Using PET-OMat-S in UPET 0.3.1, I look for the strain along [0001] under uniaxial stress at which K3Au3Sb2 (R-3m) reaches a volume per atom of 31.95 Å³, within 0.01 Å³. I can run calculations only at the following settings: -1.5, -0.75, 0, +0.75 and +1.5 %.

I start at −1.5 % and obtain 31.75 Å³. The value so far is too low. Since stretching a crystal usually gives it more volume, I moved to −0.75 %, which gives 31.77 Å³.

Right direction, but too short a step. I continue to +0.75 % and get 31.87 Å³. Drawing a straight line through the last two results puts the target near +1.95 %. At +1.5 %, the nearest setting, I obtain 31.95 Å³. It matches the target of 31.95 Å³ within the tolerance. Search complete.